This section reports on a search for the strain along [0001] under uniaxial stress at which MoP (WC type) attains a minimum optical phonon frequency of 285 cm⁻¹, with a tolerance of 1 cm⁻¹. All runs use SevenNet-0 in SevenNet. The available settings are limited to -2.4, -1.6, -0.8 and 0 %, and calculations at intermediate values are not possible.

The initial run was made at 0 % and produced 262 cm⁻¹. The starting setting was the most extreme one available. Its value fell short of the target. Settings on the far side do not exist, so the search moved the other way. With -0.8 %, the value is 270 cm⁻¹.

A linear estimate from the last two results places the target at about -2.30 %. The run was made at -2.4 %, the closest setting available, and yielded 285 cm⁻¹. The search is therefore complete, having required three runs in total.